Matching a target electron affinity within films that contain mercury

This section identifies a crystal among 10 films that contain mercury whose electron affinity equals 3.74 eV within 0.03 eV. Each candidate is calculated in turn with r2SCAN in VASP. Earlier calculations provide the band gap of each candidate, listed in the following table.

| candidate | crystal structure | film | band gap (eV) |
|---|---|---|---|
| Cd2Hg2Te3Se(11-20) | R3m | 6.9 Å | 1.25 |
| ZnHg2TeS2(100) | Imm2 | 4.3 Å | 1.94 |
| Hg5TeSe4(100) | I-4m2 | 8.8 Å | 0.74 |
| CdHgSeS(11-20) | P3m1 | 8.5 Å | 1.54 |
| MgHgTeSe(11-20) | R3m | 8.9 Å | 1.82 |
| HgP4(010) | P2_1/c | 15.6 Å | 0.70 |
| Zn3Hg2SeS4(11-20) | R3m | 7.9 Å | 1.75 |
| Ag2HgSiTe4(100) | I-42m | 15.7 Å | 0.78 |
| ZnHg4Te5(11-20) | R3m | 9.1 Å | 1.11 |
| Hg2TeSe(11-20) | R3m | 6.9 Å | 0.91 |

The choice of candidates follows a trend seen in earlier results for films that contain mercury. In these, a larger band gap usually comes with a smaller electron affinity.

We start with Hg2TeSe(11-20) and obtain an electron affinity of 4.37 eV.

Since the result is too high, the next candidate has a larger band gap. Zn3Hg2SeS4(11-20) (1.75 eV) gives 4.31 eV.

This is too high, so we turn to a crystal with a larger band gap: ZnHg2TeS2(100), with a band gap of 1.94 eV, gives 3.75 eV.

This crystal is therefore the one we look for, and the search ends.